# Pressure needed for a chosen volume per atom in CsPbI3 (cubic perovskite)

Target: a volume per atom of 38.7 Å³ for CsPbI3 (cubic perovskite), within 0.8 Å³. Setting: pressure. Method: PBEsol in the unnamed code. For this, the options are -2, -1, 0, 1.8, 4.2, 9, 18, 30, 45 and 60 GPa, with nothing outside that list.

We start at 0 GPa, which gives 48.8 Å³. So far the result is too high, and pressure lowers the volume per atom. That points to 4.2 GPa, and the run there gives 41.4 Å³.

Still not far enough, although the direction was right. At 9 GPa, the result is 37.2 Å³. This one has no exact answer. 4.2 GPa and 9 GPa sit next to each other and their results enclose 38.7 Å³, but both are outside the tolerance. 9 GPa gives the closest value, 37.2 Å³. Drawing a straight line between the two results, the target would be reached at around 7.3 GPa.